Candidates among crystals that contain silicon for a set volume per atom

Among 9 crystals that contain silicon, we look for one with a volume per atom of 11.509 Å³ ± 0.500 Å³. Candidates are calculated one by one with PBE in CP2K. The following table gives the mean atomic mass, already known, for each candidate.

```
candidate   structure  mean atomic mass (u)
ZrSiGe           Fdd2                 63.98
ZrTi3Si4         Pmm2                 43.40
ZrTiNb2Si4       Pmmn                 54.66
Si2Ge2SnC        Imm2                 55.36
Co4SiGe3           Cm                 60.21
HfSiO4           P2_1                 45.10
Zn2Si2C3          R3m                 31.85
Ga4SiO8          C2/m                 33.46
Si2Ge3Sn3        P3m1                 78.77
```

The choice follows a trend from earlier results for crystals that contain silicon: where the mean atomic mass is higher, the volume per atom is mostly larger as well.

We begin with HfSiO4. Its volume per atom comes out as 23.126 Å³.

This is too high, so the next candidate has a lower mean atomic mass: Zn2Si2C3, at 31.85 u. It gives 11.465 Å³.

With this result, the crystal fits the target of 11.509 Å³, and no further candidates are needed. The search took two runs.